The aim of this part of the work was to locate the biaxial strain in the (110) plane for which the mean nearest-neighbour distance of InSb (zinc blende) equals 2.8248 Å within a tolerance of 0.0020 Å. The calculations were carried out with PBEsol in GPAW. Since runs are possible only at -1.6, -0.8, 0, +0.8 and +1.6 %, the answer is restricted to these values.

At +0.8 %, the initial run gives 2.8186 Å. It is known that stretching a crystal usually moves its atoms apart. As the current result was too low, this pointed to +1.6 % as the next setting, and the run there gave 2.8245 Å. The result is thus within the tolerance, and the search concluded after two runs in total.